Question: at which thickness of a film with (101) faces does the density of states near the Fermi level of CuO (P4_2/mmc) come to 0.70 states/eV per atom, within 0.01 states/eV per atom? I answer it with PBE calculations in SIESTA 5.4.2. Runs are possible at 5, 7.6, 10.1 and 12.6 Å only.

First run, at 12.6 Å: 0.60 states/eV per atom. Since the first run sat at an extreme setting and gave too low a value, only one direction is left to search. The next run used 10.1 Å. It gave 0.61 states/eV per atom. Still short of the target. I move further, to 7.6 Å: 0.70 states/eV per atom. That is within the tolerance, so I stop here.